The question is at which pressure the electronic permittivity of Al2CdS4 (I-4) reaches 5.8, within 0.1. It is answered by PBEsol calculations in VASP. The runs are restricted to 0, 2, 4 and 6 GPa.

The first run is made at 0 GPa, and 5.3 is obtained. Too low a value was returned by the first run, made at an extreme setting. This left settings on a single side, of which 4 GPa was taken next. It gave 5.6. From a straight line through the last two results, the target is expected near 6.7 GPa. The run is made at 6 GPa and gives 5.8. Since the tolerance is satisfied, the search stops at this point, after three runs.

All runs described above are listed in the table below, in the order in which they were carried out.

```json
[
  {"pressure (GPa)": 0, "electronic relative permittivity": 5.3},
  {"pressure (GPa)": 4, "electronic relative permittivity": 5.6},
  {"pressure (GPa)": 6, "electronic relative permittivity": 5.8}
]
```